Task: among 14 crystals of space group Cm, find one with a mean nearest-neighbour distance of 2.4622 Å (tolerance 0.0200 Å). Method: MACE-MPA-0, in MACE 0.3.16, one candidate per run.

Candidates and their known mean atomic mass:

```
candidate        mean atomic mass (u)
HfTiTaVSi8                       56.9
Sc3Al2InN6                       32.3
MgCdO2                           42.2
ScIn3O6                          48.5
Si3Ge13                          64.3
Al3Ga2As3P2                      50.7
Zn4Se3S                          66.3
RuWMoO8                          46.3
Cu4Hg2GePbSe2S6                  80.3
Al12BiSb4AsP6                    53.4
BaSrZrRuO6                       51.3
PdPtSiGe                        100.6
Fe3NiP4                          43.8
AlGa2InSb3As                     90.2
```

Among crystals of space group Cm, a higher mean atomic mass has mostly gone with a larger mean nearest-neighbour distance in earlier results. The choice of candidate follows this trend.

1. The first candidate is Al3Ga2As3P2. Its mean nearest-neighbour distance: 2.4098 Å.
2. Too low. Next candidate, higher in mean atomic mass: Al12BiSb4AsP6 (53.4 u), with 2.4465 Å.

The result matches the target 2.4622 Å, so this is the crystal looked for. The search stops after two runs.